**Determining the biaxial strain in the (100) plane that yields a target band gap in Zn2CdHgS4 (Cm)**

The aim is to determine the biaxial strain in the (100) plane at which the band gap of Zn2CdHgS4 (Cm) reaches 0.872 eV to within 0.004 eV. The question is addressed through calculations with PBE in Quantum ESPRESSO. The calculations were performed on crystal structures that had first been relaxed with PBEsol. Runs were possible at -3, -2, -1 and 0 % only, and the discussion below is confined to these settings.

At 0 %, the initial calculation yields a value of 0.887 eV. An extreme setting was chosen for the first run, and the result exceeds the target. Consequently the search is confined to one side of the range. The next run, at -1 %, returns 0.870 eV. This is sufficiently close to the target value of 0.872 eV, and the search ends here.